## Matching a target effective electron mass among crystals of four elements

Question: which of 8 crystals of four elements reaches an effective electron mass of 0.19 mₑ, within 0.01 mₑ? Candidates are taken one by one and calculated with PBEsol in VASP. The table below collects the minimum direct gap for every candidate, as found in earlier calculations.

| candidate | minimum direct gap (eV) |
|---|---|
| Mg3ZnSi4P8 (P1) | 1.53 |
| Ba3ZrSn2O9 (Cmmm) | 2.51 |
| Zn2Cd4Se5S (P3m1) | 0.60 |
| Y2Al3BN6 (Cm) | 2.25 |
| NaHf2BiO6 (I-42m) | 2.40 |
| Pb6Te2SeS3 (P3m1) | 0.78 |
| Ba2LaSbO6 (R-3) | 4.08 |
| KAs4ClO6 (P6/mmm) | 3.33 |

Among crystals of four elements, a larger minimum direct gap has mostly gone with a larger effective electron mass in earlier results. The search uses this to pick candidates.

The first candidate is Mg3ZnSi4P8, with an effective electron mass of 0.32 mₑ. That is above the target, so the next candidate has a smaller minimum direct gap: Zn2Cd4Se5S, at 0.60 eV. It gives 0.07 mₑ. From the last two results, a straight line meets the target at a minimum direct gap of roughly 1.05 eV. Among those left, Pb6Te2SeS3 is nearest with 0.78 eV, and its result is 0.25 mₑ. After three runs, the search ends without a match. The results so far, together with the rule that guided the search, place the wanted minimum direct gap between 0.60 eV and 0.78 eV, but none of the untried candidates falls in that range. The closest result was that of Pb6Te2SeS3, at 0.25 mₑ.